The target is a maximum zone-centre phonon frequency without LO shift of 364 cm⁻¹, with a tolerance of 20 cm⁻¹. There are 12 crystals of space group P3m1 to choose from. Each maximum zone-centre phonon frequency without LO shift comes from a PBE calculation in VASP. Each candidate has a known volume per atom from previous calculations. The table shows these values.

| candidate | volume per atom (Å³) |
|---|---|
| LiAgCl2 | 24.28 |
| NbSiC2 | 12.39 |
| Cd4SeS3 | 26.99 |
| Cd2AsCl | 31.32 |
| AlCuNCl | 14.22 |
| ZrWN | 14.12 |
| In3P2N | 22.84 |
| InAgAu3 | 21.02 |
| InAlSb2 | 33.20 |
| Al3CuIr | 15.61 |
| AlGa5As2P4 | 22.09 |
| Mg2ZnCdO4 | 13.37 |

For crystals of space group P3m1, earlier data link volume per atom and maximum zone-centre phonon frequency without LO shift in opposite directions. A larger volume per atom mostly comes with a lower maximum zone-centre phonon frequency without LO shift. The search follows this link.

The first crystal tried is Cd4SeS3, with a maximum zone-centre phonon frequency without LO shift of 279 cm⁻¹.

The last result is too low. A smaller volume per atom should help, so LiAgCl2 (24.28 Å³) is calculated. It gives 321 cm⁻¹.

A straight line through the last two results puts the target at a volume per atom of about 21.51 Å³. Of the crystals left, InAgAu3 comes nearest, with 21.02 Å³. It gives 142 cm⁻¹.

InAgAu3 did not follow the tendency. Its result is further from the target. The volume per atom is not the whole story, and the search goes on. Since the value is too low, we move to a smaller volume per atom and calculate Mg2ZnCdO4 (13.37 Å³), which yields 595 cm⁻¹.

By a straight line through the last two results, the target lies near a volume per atom of 17.27 Å³. The next candidate is Al3CuIr, with 15.61 Å³. It gives 367 cm⁻¹.

The result is within the tolerance of the target. This crystal is the answer, found after five runs.